The task is to pick, from 10 crystals of space group P4/mmm that contain nitrogen, a crystal with a shear modulus of 28.45 GPa within 4.00 GPa. We calculate the shear modulus with PET-OMAD-S in UPET, one candidate at a time.

Earlier calculations give the mean nearest-neighbour distance for every candidate, as listed in the following table.

\begin{tabular}{lr}
\hline
candidate & mean nearest-neighbour distance (Å) \\
\hline
CaMg2BiN & 2.4351 \\
Hf2SN & 2.4129 \\
ZrInN2 & 2.2944 \\
HfNbCN & 2.2299 \\
HfTiN2 & 2.1819 \\
TiVCN & 2.0661 \\
Ba2CaBiN & 2.8192 \\
ScTiN2 & 2.1573 \\
TiNbCN & 2.1702 \\
ZrNbCN & 2.2365 \\
\hline
\end{tabular}

The choice is guided by a trend seen in earlier results for crystals of space group P4/mmm that contain nitrogen: a larger mean nearest-neighbour distance mostly comes with a lower shear modulus.

For Hf2SN, the first candidate, the result is 89.83 GPa. Being above the target, this points to a larger mean nearest-neighbour distance, so we try Ba2CaBiN at 2.8192 Å. It yields 30.40 GPa. That settles the search: this crystal is the one that was looked for.